## HfMoN2 (P-6m2): solving for the biaxial strain in the (0001) plane that yields a given density of states near the Fermi level

At what biaxial strain in the (0001) plane does HfMoN2 (P-6m2) reach a density of states near the Fermi level of 0.617 states/eV per atom, to within 0.002 states/eV per atom? To find out, we run PBEsol calculations in FLEUR at several settings. Calculations are possible at -2, -1, 0, +1 and +2 %, and at no other settings.

The first run, at 0 %, gives 0.608 states/eV per atom. This is too low. To find out which way the value moves, we make a second run at +2 % and get 0.623 states/eV per atom.

Going by a straight line through the two latest results, the target should be at roughly +1.2 %. So we take +1 %, the nearest available, and obtain 0.618 states/eV per atom. This meets the target within the tolerance. The search took three runs in total.

Every run so far appears in the table below, in the order in which it was made.

```
strain (%)  DOS within 0.2 eV of the Fermi level (states/eV per atom)
0                                                               0.608
2                                                               0.623
1                                                               0.618
```